The question considered is which biaxial strain in the (001) plane brings the minimum direct gap of SiO2 (I-42d) to 6.440 eV, with a tolerance of 0.020 eV. It is answered by r2SCAN calculations in VASP 6.6.1. Calculations are available only at the following settings: -3, -1.5, 0, +1.5 and +3 %.

The search begins at 0 %, where the result is 6.526 eV.

As the result exceeds the target and its dependence is not yet known, a further run is made at +1.5 %. It gives 6.433 eV.

The result is close enough to 6.440 eV, so no further runs are needed. The search took two runs.

Between the calculated points, the value of 6.440 eV itself corresponds to approximately +1.39 %.